# Which of the crystals that contain phosphorus has the wanted band gap

The task is to find, among 13 crystals that contain phosphorus, one with a band gap of 1.570 eV ± 0.060 eV. Candidates are calculated one by one with PBE+D3(BJ) in GPAW 26.7.0. The crystal structures used here were relaxed beforehand with PBEsol.

The mean atomic mass of each candidate is already known:

```
candidate     structure  mean atomic mass (u)
Al3As2P            P3m1                 43.63
CsPH2O4            P2_1                 28.74
Ga3AsP2            Imm2                 57.67
Ga3InAs2P2         Pmm2                 66.97
CdSnP2             P3m1                 73.27
In3As2P            P3m1                 87.55
Al2Ga2SbAsP2         Pm                 56.51
Li4Zn4As3P        P-43m                 45.42
AlGa7As5P3           Cm                 61.41
Ga3InAs3P            Pm                 72.47
GaIn3P4            Pmmm                 67.26
AlGa2Sb2P         I-4m2                 73.49
Al5AsP4             I-4                 33.37
```

Among crystals that contain phosphorus, those with a higher mean atomic mass mostly have a smaller band gap. Earlier results show this. The search uses it.

1. The search starts with CdSnP2, whose band gap is 0.000 eV.
2. Since this falls short of the target, the search moves to a lower mean atomic mass. Ga3AsP2 has 57.67 u and gives 1.433 eV.
3. A straight line through the last two results puts the target at a mean atomic mass of about 56.18 u. Of the candidates left, Al2Ga2SbAsP2 is closest, at 56.51 u. It gives 0.357 eV.
4. The rule of thumb fails for Al2Ga2SbAsP2, since the result moved away from the target. More than the mean atomic mass plays a role. The search goes on. Because the result was too low, I looked for a lower mean atomic mass and chose Al3As2P at 43.63 u. I got 1.403 eV.
5. The result is below the target, so a crystal with a lower mean atomic mass comes next. This is Al5AsP4, with 33.37 u. Its result is 1.544 eV.

This crystal is the one sought. No further candidates need checking.